**Finding the thickness of a film with (10-10) faces that gives InSb (wurtzite) a set ionisation energy**

For InSb (wurtzite), the thickness of a film with (10-10) faces that gives an ionisation energy of 4.45 eV, within 0.02 eV, is sought with PBE calculations in GPAW. Structures were relaxed beforehand with PBEsol. Available settings for runs: 4, 8, 12 and 15.9 Å, and none in between.

A first calculation at 4 Å yields 4.66 eV.

The first run used the extreme setting and gave a value that is too high, so only settings on one side remain. The next is 12 Å, which gives 4.38 eV.

The target lies between the results at 4 Å and 12 Å, so 8 Å is next. It gives 4.44 eV.

The result lies within tolerance, and the search is complete after three runs.